This section searches 11 crystals of space group R3m that contain phosphorus for one whose bulk modulus equals 185 GPa, allowing a deviation of 1 GPa. Each candidate is calculated separately in MACE 0.3.16 with MACE-MPA-0.

For each candidate, the volume per atom has been determined in previous calculations, as summarised in the table below.

| candidate | volume per atom (Å³) |
|---|---|
| B12SbP | 9.80 |
| In4As3P | 28.90 |
| AlGa2In2P5 | 23.14 |
| In4SbP2N | 25.76 |
| GaIn4As2P3 | 26.78 |
| Al8Sb4As3P | 25.93 |
| Ga3InSbP3 | 24.40 |
| Ga5AsP4 | 21.41 |
| GaIn3SbP3 | 27.32 |
| In7As2P5 | 27.51 |
| Al8As4P3N | 20.33 |

The choice of candidates draws on earlier results for crystals of space group R3m that contain phosphorus, which indicate that a larger volume per atom mostly goes together with a lower bulk modulus.

The search begins with Ga3InSbP3, for which the calculation gives 66 GPa.

To raise the result, a candidate with a smaller volume per atom is selected, namely B12SbP (9.80 Å³). It yields 186 GPa.

The deviation from the target lies within the tolerance. This crystal is accordingly the one sought, found after two runs.